# A search among crystals that contain silicon for a given minimum direct gap

A search was undertaken among 12 crystals that contain silicon for a minimum direct gap of 1.594 eV, within 0.200 eV. Candidates are treated individually, with B3LYP in the unnamed plane-wave code. Structural relaxation had been carried out in advance with r2SCAN, and the resulting geometries were used as given.

The table below gives the known mean atomic mass for every candidate.

| candidate | mean atomic mass (u) |
|---|---|
| ZnAg2SiS4 (Pmn2_1) | 55 |
| Si3SnO8 (C2/m) | 28 |
| HfSi3O8 (C2/m) | 33 |
| TiSi3O8 (C2/m) | 22 |
| CdCu2SiSeS3 (Cm) | 55 |
| Na2La2Si3O10 (I4/mmm) | 33 |
| Si3GeO8 (C2/m) | 24 |
| ZnAu2SiS4 (Pmn2_1) | 77 |
| ZnCu2SiS4 (Pmn2_1) | 44 |
| TiSi3O8 (P-4m2) | 22 |
| Li2ZnSiS4 (Pmn2_1) | 29 |
| CdCu2SiTe3Se (Cm) | 91 |

Within crystals that contain silicon, earlier results suggest that the minimum direct gap is mostly smaller where the mean atomic mass is higher. The candidates are chosen with this in mind.

The first candidate is HfSi3O8, whose minimum direct gap comes out as 5.646 eV.

The result lies above the target. Accordingly, CdCu2SiTe3Se was selected, whose mean atomic mass of 91 u is higher. Its calculation yielded 1.512 eV.

This identifies the crystal sought, and no further candidates need to be examined.